We search 12 crystals of four elements for an effective hole mass of 0.621 mₑ, with a tolerance of 0.070 mₑ. Candidates are calculated one by one using r2SCAN in VASP 6.6.1. The table below lists the band gap of each candidate from earlier calculations.

```
candidate    structure  band gap (eV)
Ge2Bi2Te4S          Cm          0.583
Bi4Se4ICl3          Pm          1.780
MoSnPbO6          P312          1.081
Cs2SiCl2F4      I4/mmm          6.208
Ca2GaCuTe4       I-42m          1.067
LuHfAlO5          Amm2          4.002
Ba2NbBiO6         I4/m          2.553
YSc2GaN4        P4/mmm          0.685
Mg4ZnCdTe6          Cm          2.342
AlGa5Sb4As2         C2          0.645
LaAl2RuO6          R32          1.079
Mg4HfTiSe8      P222_1          0.992
```

Among crystals of four elements, a larger band gap has mostly gone with a larger effective hole mass in earlier results. The search uses this to choose candidates.

For YSc2GaN4, the first candidate, the calculation gives 0.369 mₑ. This is too low, so the next candidate has a larger band gap: MoSnPbO6, with 1.081 eV. It gives 0.654 mₑ. This is the crystal the search was looking for.